## Dependence of the density of LaLuAl2O6 (I-42m) on biaxial strain in the (001) plane

The biaxial strain in the (001) plane at which LaLuAl2O6 (I-42m) attains a density of 7.137 g/cm³, within 0.010 g/cm³, is sought through calculations with r2SCAN in VASP 6.6.1. Values exist only at 0, +1, +2 and +3 %, with no intermediate settings.

Initially, at 0 %, the value is 7.411 g/cm³. The result is too high, and because stretching a crystal usually lowers its density, the correction points toward +2 %. The run there gives 7.224 g/cm³. By a straight line through the two latest runs, the target lies at about +2.9 %, so +3 % is next, giving 7.131 g/cm³. This meets the target within the tolerance and concludes the search.